Finding the biaxial strain in the (001) plane that sets the mean nearest-neighbour distance of CdTe (zinc blende)

Here the biaxial strain in the (001) plane is varied until the mean nearest-neighbour distance of CdTe (zinc blende) lies within 0.001 Å of 2.816 Å. Every run uses bond-order and the program LAMMPS 22 Jul 2025. The calculations can be carried out only at the following settings: -0.5, 0, +0.5 and +1 %.

A first calculation at 0 % yields 2.808 Å. Our value is too low at this stage. Since stretching a crystal usually moves its atoms apart, the next setting to try is +0.5 %, and it gives 2.812 Å. From a linear estimate, about +1.00 % should hit the target. The closest available setting is +1 %, and its result is 2.816 Å. This meets the target of 2.816 Å within the tolerance, and the search ends after three runs.